Task: find the biaxial strain in the (0001) plane at which the mean nearest-neighbour distance of WSeS (R3m) reaches 2.459 Å, within 0.001 Å. Each trial is a SevenNet-l3i5+D3(BJ) calculation in SevenNet. Keep in mind that calculations are possible at -0.75, 0, +0.75 and +1.5 % only.

The search begins at 0 %, which gives 2.454 Å.

So far the result is too low, and it is known that stretching a crystal usually moves its atoms apart. The search therefore continues with +1.5 % and obtains 2.463 Å.

Taking a straight line through the last two points, the target falls at about +0.83 %. Running at the nearest setting, +0.75 %, gives 2.459 Å.

That is close enough to 2.459 Å to lie within the tolerance, so the search stops after three runs.